We determine the pressure at which the minimum direct gap of AlN (wurtzite) reaches 4.29 eV within 0.02 eV, using PBE calculations in CP2K 2026.2. Within this study, simulations are restricted to 0, 2.5, 5 and 10 GPa.

A first calculation at 10 GPa returns 4.60 eV. Here the first setting, taken from one end of the range, gave too high a result. Consequently, the search moves to 2.5 GPa, which gives 4.29 eV. The result agrees with the target of 4.29 eV within the tolerance, and the search is complete.